**Finding the pressure that gives MgHgH3F (Amm2) the wanted lattice parameter a**

The question is at which pressure the lattice parameter a of MgHgH3F (Amm2) reaches 3.122 Å, within 0.004 Å. I answered it with PW91 calculations in SIESTA 5.4.2. Runs are limited to 0, 2, 4 and 8 GPa, and no other settings are available.

The first setting tried is 4 GPa, which gives 3.079 Å. The value so far is too low. Since pressure usually shortens the lattice parameters, the next setting to try is 2 GPa, which gave 3.100 Å. Going by a straight line through the previous two points, the target should be near -0.1 GPa. At 0 GPa, the nearest setting on offer, the result is 3.123 Å. That sits within the tolerance of the target, so no further runs are needed. Total: three runs.